Calculations with PBE in Quantum ESPRESSO 7.5 are carried out at several settings of biaxial strain in the (0001) plane in order to determine where the band gap of AlN (wurtzite) reaches 3.788 eV, within 0.040 eV. Calculations are available only at the following settings: -2, -1, 0, +1 and +2 %.

The first run, at 0 %, gives 4.007 eV. The target has been exceeded. A second point is needed to determine the direction, so a run at +2 % follows, giving 3.614 eV. From the last two points, a linear estimate puts the target at roughly +1.1 %. Using +1 %, the nearest available setting, the calculation gives 3.809 eV. The result matches the target within the tolerance, and the workflow stops after three runs.